**Dependence of the uniaxial stress of MoB (Cmcm) on strain along [010] under uniaxial stress**

This section determines the strain along [010] under uniaxial stress required for MoB (Cmcm) to reach a uniaxial stress of -7.1 GPa within 0.7 GPa. All runs were performed in the unnamed code at the r2SCAN+D3(BJ)-ATM level. The runs are restricted to the settings -1.6, -0.8, +0.8 and +1.6 %.

The search was started at +0.8 %, where a value of 3.4 GPa was obtained. It is known that more stretching needs more tensile stress. Because the current value is too high, -0.8 % was chosen next, and it yielded -3.7 GPa.

A straight line through the last two runs reaches the target at about -1.57 %. The nearest available setting, -1.6 %, gave -7.5 GPa. With this result inside the tolerance, the search was concluded after three runs.